The biaxial strain in the (001) plane at which the mean nearest-neighbour distance of ZnCdSeS (Pmm2) equals 2.4200 Å within 0.0010 Å is sought. Calculations are carried out with Stillinger-Weber in LAMMPS. Runs are restricted to the settings -3, -2, -1 and 0 %.

A first calculation at 0 % yields 2.4462 Å. The value obtained so far is too high. Since stretching a crystal usually moves its atoms apart, the next run is made with -2 %, which gives 2.4282 Å. From a linear estimate based on the last two results, the target is expected near -2.9 %. The closest setting that can be used is -3 %, where 2.4195 Å is obtained. With this result inside the tolerance, the search is complete after three runs.